Finding the biaxial strain in the (100) plane that gives CuSbS2 (Pnma) a chosen isotopically pure lattice thermal conductivity at 300 K

The question: at which biaxial strain in the (100) plane does the isotopically pure lattice thermal conductivity at 300 K of CuSbS2 (Pnma) reach 3.20 W/(m K), within 0.08 W/(m K)? Calculations with PET-OMat-S+D3(BJ) in UPET 0.3.1 answer it. Runs are available only at -2.4, -1.2, 0, +1.2 and +2.4 %.

At 0 %, the first run yields 3.34 W/(m K). The value lies above the target. One point does not fix the direction. So we try -1.2 % next, which gives 3.63 W/(m K). The last step went the wrong way. So the next run is at +2.4 %, on the other side. It gives 2.52 W/(m K). The target is bracketed by 0 % and +2.4 %. A run at +1.2 %, inside that range, gives 2.96 W/(m K). The search ends without a match. Settings 0 % and +1.2 % sit next to each other. Their results enclose 3.20 W/(m K). Neither is close enough. The best run is 0 %, giving 3.34 W/(m K). A linear estimate places the target at about +0.4 %.